A screen of crystals of three elements for a chosen maximum zone-centre phonon frequency without LO shift

Among 13 crystals of three elements, we look for a maximum zone-centre phonon frequency without LO shift of 624 cm⁻¹, allowing a tolerance of 10 cm⁻¹. The maximum zone-centre phonon frequency without LO shift is computed with MACE-MPA-0 in MACE 0.3.16, one candidate at a time. The table below lists the known mean atomic mass of every candidate.

```
candidate  structure  mean atomic mass (u)
Mn2Ni3Pt3       P4mm                108.90
VWC2            Pmm2                 64.70
FePtB             Cm                 87.25
Ni3Si4Ge          R3                 45.13
VIrSi2        Pmc2_1                 74.83
VGaC2            R3m                 36.17
HfNbO4         P-4m2                 55.90
Hf3NbO8         Cmmm                 63.03
SnSiO4         I-4m2                 35.13
NiIr2Si6        Immm                 67.96
W2Si3Ge         Imma                 87.43
Ta2MoN3        P-62m                 83.31
ZrTa3Si4      Cmc2_1                 93.30
```

For crystals of three elements, earlier results indicate that the maximum zone-centre phonon frequency without LO shift is mostly lower when the mean atomic mass is higher. The search makes use of this.

The first candidate is Ta2MoN3, with a maximum zone-centre phonon frequency without LO shift of 437 cm⁻¹.

Since the result is too low, the next candidate should have a lower mean atomic mass. We choose HfNbO4, with 55.90 u, and obtain 603 cm⁻¹.

A straight line through the last two results puts the target at a mean atomic mass of about 52.43 u. Of the crystals left, Ni3Si4Ge comes nearest, with 45.13 u, and gives 316 cm⁻¹.

The calculation for Ni3Si4Ge does not follow the rule of thumb, since the result moves away from the target. Other factors besides the mean atomic mass matter, so we continue. Since the result is too low, the next candidate should have a lower mean atomic mass. We choose SnSiO4, with 35.13 u, and obtain 807 cm⁻¹.

From the last two results, a linear estimate suggests a mean atomic mass of about 38.86 u. We therefore calculate VGaC2, whose mean atomic mass of 36.17 u is the closest left, and obtain 628 cm⁻¹.

With this result, the crystal sought has been found, after five runs in total.